One at a time, 14 crystals of space group P4_2/mnm are calculated with SevenNet-l3i5 in SevenNet until one shows a formation energy of -0.726 eV/atom, within 0.050 eV/atom.

The volume per atom of each candidate is known from earlier calculations and is listed below.

```
candidate  volume per atom (Å³)
V8N                       12.56
In3Co                     21.30
LuPt4P2                   16.57
CoGe3                     17.16
LuNi4P2                   12.65
Ga3Co                     16.00
Ga3Os                     18.37
HgBi2O6                   15.04
Zn3Co                     15.54
CdO                       17.90
CuBi2O6                   13.48
MgBi2O6                   13.41
MgSb2O6                   11.65
Al3Co                     15.28
```

Since earlier results for crystals of space group P4_2/mnm show a larger volume per atom mostly going with a higher formation energy, the candidates are chosen accordingly. The search starts with Ga3Os, which gives -0.262 eV/atom. That is too high, so a crystal with a smaller volume per atom comes next: Zn3Co, whose volume per atom is 15.54 Å³. It gives -0.072 eV/atom. The result for Zn3Co went the wrong way, which shows that the volume per atom is not the only thing that counts. The search continues from here. With the result above the target, MgSb2O6 is chosen for its smaller volume per atom of 11.65 Å³. It gives -1.758 eV/atom. A straight line through the last two results puts the target at a volume per atom of about 14.03 Å³. Of those left, CuBi2O6 comes nearest (13.48 Å³), and it gives -0.696 eV/atom. Since this is within the tolerance of the target value, this crystal is the one that was looked for, found after four runs.